# Density as a selection criterion for crystals of space group P-3m1 that contain nitrogen

Which of 13 crystals of space group P-3m1 that contain nitrogen has a density of 9.903 g/cm³, within 0.200 g/cm³? The density is calculated with PET-OMat-S+D3(BJ) in UPET 0.3.1, one candidate at a time.

The mean atomic mass of each candidate is already known and listed below.

<table>
<tr><th>candidate</th><th>mean atomic mass (u)</th></tr>
<tr><td>Ca2HN</td><td>24</td></tr>
<tr><td>AlIn2N3</td><td>50</td></tr>
<tr><td>AlGa2N3</td><td>35</td></tr>
<tr><td>Al2GaN3</td><td>28</td></tr>
<tr><td>YAl5N6</td><td>26</td></tr>
<tr><td>Sc2GaN3</td><td>34</td></tr>
<tr><td>Hf2SN2</td><td>83</td></tr>
<tr><td>Sc2AlN3</td><td>26</td></tr>
<tr><td>Zr2SN2</td><td>49</td></tr>
<tr><td>Al2InN3</td><td>35</td></tr>
<tr><td>Sc2InN3</td><td>41</td></tr>
<tr><td>Hf2CN4</td><td>61</td></tr>
<tr><td>MgBe2N2</td><td>14</td></tr>
</table>

The choice is guided by a trend seen in earlier results for crystals of space group P-3m1 that contain nitrogen: where the mean atomic mass is higher, the density is mostly higher. The first candidate is Al2InN3. Its density comes out as 6.045 g/cm³. The value is too low. Moving to a higher mean atomic mass, we calculate Hf2CN4, whose mean atomic mass is 61 u, and obtain 8.273 g/cm³. Linear estimate from the last two results: the target should lie at a mean atomic mass near 80 u. The closest remaining candidate is Hf2SN2, with 83 u. Its result is 9.897 g/cm³. This crystal is the one sought, and the search ends.